**Worked example: searching crystals that contain cobalt for a target formation energy**

Here is a search problem. Which of these 14 crystals that contain cobalt has a formation energy of -0.911 eV/atom to within 0.050 eV/atom? We answer it with VASP 6.6.1 at the PBEsol level, one candidate after another. We already know the mean atomic mass of every candidate, as listed below.

| candidate | structure | mean atomic mass (u) |
|---|---|---|
| Co2Ni2Pd3Pt | Amm2 | 94 |
| V4Co4N | Imm2 | 50 |
| Co3Ag | Cu3Au type | 71 |
| FeCoCuPb | F-43m | 96 |
| Al5CoPt | Cm | 56 |
| Nb2Co9W | R3m | 75 |
| CoNiO2 | R-3m | 37 |
| V12FeCoNi2 | Fm-3 | 53 |
| Al2InFe3Co6 | Immm | 57 |
| MnCo2Pd2 | R3m | 77 |
| Co2CuBiO4 | C2/m | 57 |
| MgCo | WC type | 42 |
| MnCoNi2 | P3m1 | 58 |
| Al2CoRh | P4/mmm | 54 |

Among crystals that contain cobalt, a higher mean atomic mass has mostly gone with a higher formation energy in earlier results, which tells us where to look. Starting with Co3Ag, we get 0.361 eV/atom. Too high a result points to a lower mean atomic mass, and CoNiO2, at 37 u, is calculated next, yielding -0.943 eV/atom. That matches the target of -0.911 eV/atom, so the search ends with this crystal.